# Which strain along [111] under uniaxial stress gives the wanted volume per atom for Fe (bcc)

I looked for the strain along [111] under uniaxial stress at which Fe (bcc) has a volume per atom of 10.833 Å³, within 0.007 Å³. The runs used PBEsol in GPAW. We can only run it at -2.4, -1.6, -0.8 and 0 %.

First I tried 0 %. The result was 10.967 Å³. We are too high at this point. It is known that stretching a crystal usually gives it more volume. That points to -1.6 %, which gives 10.874 Å³. A straight line through the two latest results hits the target near -2.31 %. The nearest setting is -2.4 %, and there the result was 10.831 Å³. This lies within the tolerance of the target. The search took three runs.